The surface energy of LiNbS2 (P6_3/mmc) as a function of thickness of a film with (10-10) faces, and where it meets the target

We want to find the thickness of a film with (10-10) faces at which LiNbS2 (P6_3/mmc) has a surface energy of 1.614 J/m², within 0.002 J/m². The runs are done with PBEsol, using GPAW. The calculations are limited to a fixed set of settings, namely 5.8, 8.7, 11.5 and 14.4 Å, and no values in between are available.

The first run, at 5.8 Å, gives 1.516 J/m². The first run used a setting at one end of the available range, and its value came out too low. Only settings on one side remain, so the next run uses 8.7 Å. It gives 1.590 J/m². The last step went the right way but not far enough, so we go on to 11.5 Å. This gives 1.608 J/m². That moved toward the target without reaching it. The next run is further on, at 14.4 Å, and gives 1.614 J/m². That lies within the tolerance of the target, so the search ends here.